**Finding the strain along [001] under uniaxial stress that gives NiSi (Pmmn) the wanted density**

Question: at which strain along [001] under uniaxial stress does NiSi (Pmmn) reach a density of 6.35 g/cm³, to within 0.01 g/cm³? The answer comes from PBEsol calculations run in SIESTA 5.4.2. We only have calculations at -4.5, -3, -1.5 and 0 %, so those are the settings to choose from.

A first calculation at -1.5 % comes out at 6.39 g/cm³. So far the result is too high. We know that stretching a crystal usually lowers its density, so the search moves to 0 %. That run gives 6.35 g/cm³. That counts as a match for the target, and the search ends here after two runs.